For AlGa3P4 (P-43m), the task is to locate the biaxial strain in the (001) plane that gives a volume per atom of 20.779 Å³, with a tolerance of 0.060 Å³. The runs are done with PBEsol in VASP 6.6.1. Runs exist for -3, -1.5, 0, +1.5 and +3 % and for no other settings, so the question has to be answered on this grid.

A first calculation at 0 % yields 20.185 Å³. Our current result is too low. We know from physics that stretching a crystal usually gives it more volume. This points to +1.5 % as the next setting, and the calculation gives 20.502 Å³. A straight line through the last two runs reaches the target at about +2.8 %. The nearest setting available is +3 %, which gives 20.800 Å³. This result is close enough to the target of 20.779 Å³, and the search stops after three runs.